Picking a crystal by bulk modulus among crystals that contain antimony

Task: among 16 crystals that contain antimony, find one with a bulk modulus of 62.5 GPa, within 1.0 GPa. Each candidate is calculated separately with PBE+D3 in SIESTA 5.4.2. Before starting, look at the mean nearest-neighbour distance of the candidates, which earlier calculations provide:

| candidate | structure | mean nearest-neighbour distance (Å) |
|---|---|---|
| AlIn2Sb3 | I-4m2 | 2.7803 |
| Ga3SbAs2 | I-4m2 | 2.5348 |
| AlSb | zinc blende | 2.6870 |
| AlGa2InSb4 | P3m1 | 2.7093 |
| BiSbTe2Se | R3m | 3.0317 |
| AlGa3Sb4 | P-43m | 2.6829 |
| GaSb | zinc blende | 2.6863 |
| Ga2SbAs | P-4m2 | 2.5649 |
| AlGaSbP | P3m1 | 2.4701 |
| Al2GaIn2Sb5 | R3m | 2.7209 |
| Ga3SbP2 | I-4m2 | 2.4541 |
| GaAlSb2 | P-4m2 | 2.6839 |
| Sb2TeSeS | R3m | 2.8987 |
| AlGaIn2Sb4 | Cm | 2.7271 |
| Cs2AgSbI6 | P4/mmm | 3.2388 |
| In4SbAs3 | P-43m | 2.7021 |

In earlier results for crystals that contain antimony, crystals with a larger mean nearest-neighbour distance mostly show a lower bulk modulus. That is the rule used here to select candidates.

Starting with In4SbAs3, the result is 49.3 GPa. That is too low, so the next candidate should have a smaller mean nearest-neighbour distance: AlGaSbP, with 2.4701 Å. It gives 62.8 GPa. So AlGaSbP is the answer, with 62.8 GPa, found after two runs.